The search covers 14 crystals of space group Cm, looking for a minimum direct gap of 0.34 eV within 0.06 eV. I calculated the minimum direct gap for one candidate at a time, with r2SCAN in VASP. For the crystal structures, a relaxation with another method, PBE+D3(BJ), was done first.

The mean atomic mass of every candidate was known beforehand. Here it is:

```
candidate,mean atomic mass (u)
AsPN2Cl4,34.5
W3MoSe3S5,87.1
W5Se4S6,95.2
AsPI4N2,80.2
Sb4Te3S3,96.6
HfPtSe3S,107.1
Bi2Sb2Te3Se3,128.1
W3MoSe2S6,83.1
Sn2SeS3,68.8
Hf3Se2S4,91.3
AlAuBr2Cl2,75.8
W2SeS3,90.5
AlGaIn4Se3S3,74.1
GaB5P2N4,20.1
```

The choice is guided by earlier results for crystals of space group Cm: in those, a higher mean atomic mass mostly came with a smaller minimum direct gap.

1. The first candidate is HfPtSe3S, and its minimum direct gap comes out at 1.14 eV.
2. The value is too high. Going to a higher mean atomic mass leads to Bi2Sb2Te3Se3 at 128.1 u, which gives 0.35 eV.

That is close enough to 0.34 eV, so the search stops with this crystal.